Density of TbGa5Co (P4/mmm) as a function of biaxial strain in the (100) plane

The search determines the biaxial strain in the (100) plane at which the density of TbGa5Co (P4/mmm) reaches 7.31 g/cm³ to within 0.02 g/cm³, using PBE calculations in VASP 6.6.1. Values exist only at 0, +1.2, +2.4 and +3.6 %, with no intermediate settings.

At 0 % the result is 7.71 g/cm³.

The result is too high, and because stretching a crystal usually lowers its density, the correction points toward +2.4 %. The run there gives 7.44 g/cm³.

A straight line through the last two runs reaches the target at about +3.6 %, and the nearest available setting, +3.6 %, gives 7.31 g/cm³.

The result matches the target of 7.31 g/cm³ within the tolerance, so the search ends after three runs.

The runs are tabulated below in order of execution.

| strain (%) | density (g/cm³) |
|---|---|
| 0 | 7.71 |
| 2.4 | 7.44 |
| 3.6 | 7.31 |